We ask at which biaxial strain in the (001) plane the band gap of SiCO4 (P2_1) reaches 6.40 eV, within 0.01 eV. PBEsol calculations in GPAW answer this. Calculations are available only at -2.4, -1.2, 0, +1.2 and +2.4 %.

At 0 %, the result is 6.30 eV. The result is too low. To find the direction, we run at -2.4 % and obtain 6.40 eV. It matches the target of 6.40 eV within the tolerance. No further runs are needed.